## Finding the biaxial strain in the (11-20) plane at which Ti3CN2 (P-3m1) reaches a target volume per atom

To answer at which biaxial strain in the (11-20) plane the volume per atom of Ti3CN2 (P-3m1) reaches 9.98 Å³ within 0.01 Å³, runs with PBE in Quantum ESPRESSO are carried out. Within this work, runs are possible at 0, +0.5, +1 and +1.5 % and at no other settings.

At 0 %, the first run yields 9.77 Å³. It is known that stretching a crystal usually gives it more volume. With the present value too low, the next run therefore uses +0.5 %, which yields 9.85 Å³. Linear estimation from the last two runs gives about +1.31 %. Of the available settings, +1.5 % lies nearest, and it yields 9.99 Å³. This is within the tolerance, so the search ends here.